Sought is a crystal among 12 crystals of space group Pm whose mean nearest-neighbour distance is 1.9572 Å (within 0.0400 Å). Candidates are calculated one after the other with rev-vdW-DF2, using Quantum ESPRESSO.

The candidates are listed with their known mean atomic mass.

| candidate | mean atomic mass (u) |
|---|---|
| Al3B5N8 | 15.4 |
| Ge7SnTe3Se5 | 87.8 |
| Ge2Sn2Te3Se | 105.6 |
| Re3WTe7S | 139.0 |
| SnPbI2Br2 | 123.3 |
| Sn4Te2SeS | 105.1 |
| BaPbC2S2N2Cl2 | 53.2 |
| Ge3SnSe4 | 81.6 |
| Ge4TeSeS2 | 70.2 |
| Ge4Te2SeS | 82.1 |
| Pb4Te2SeS | 149.4 |
| GaIn3Se2S2 | 79.5 |

The candidates were chosen with the help of a trend seen in earlier results for crystals of space group Pm: where the mean atomic mass is higher, the mean nearest-neighbour distance is mostly larger as well.

For SnPbI2Br2, the first candidate, a mean nearest-neighbour distance of 3.0962 Å is calculated. The value lies above the target, and a candidate with a lower mean atomic mass is taken: BaPbC2S2N2Cl2 (53.2 u), which gives 1.9749 Å. This crystal matches the target of 1.9572 Å within the tolerance and is taken as the result of the search.